# Finding the biaxial strain in the (001) plane at which Hf2N2O (C2/m) reaches a set band gap

Search over biaxial strain in the (001) plane for Hf2N2O (C2/m). Target band gap: 1.889 eV within 0.006 eV. Each run is a PBEsol calculation in VASP 6.6.1. The available settings are -2, -1, 0, +1 and +2 %. No others can be run.

First setting 0 %. The value comes out as 1.921 eV. The value lies above the target. A second run at -2 % should show the direction. It gives 1.824 eV. Drawing a straight line through the two latest runs points to about -0.7 %. So the next run is at -1 %, which gives 1.885 eV. The value is within the tolerance. The target was 1.889 eV. Runs made: three runs.